The question is which of 12 crystals of space group Pmm2 that contain antimony has a bulk modulus of 41.2 GPa, within 1.0 GPa. The bulk modulus is calculated with PBE in VASP, one candidate after the other. The table lists the volume per atom of each candidate from earlier calculations.

| candidate | volume per atom (Å³) |
|---|---|
| Al4SbAsP2 | 23.6 |
| Al2In2SbAs2P | 27.1 |
| AlGaSbAs | 26.8 |
| Al2SbAs | 26.7 |
| AlGaIn2Sb4 | 33.2 |
| Ga4SbAsP2 | 23.6 |
| AlNi2Sb | 15.0 |
| Ga2In2SbAsP2 | 26.5 |
| Al3InSbAs2P | 25.8 |
| Ga3InSb4 | 31.6 |
| Al4SbAs2P | 24.3 |
| In4SbAsP2 | 29.6 |

For crystals of space group Pmm2 that contain antimony, earlier results link the two properties. Those with a larger volume per atom mostly have a lower bulk modulus. The next candidate is chosen on this basis. Candidate 1 is Al3InSbAs2P, with a result of 60.2 GPa. Too high. We pick a candidate with a larger volume per atom, In4SbAsP2 (29.6 Å³). The result is 49.4 GPa. A straight line through the last two results points to a volume per atom of about 32.5 Å³. So AlGaIn2Sb4, with 33.2 Å³, is next. This gives 41.4 GPa. This is the crystal the search looked for.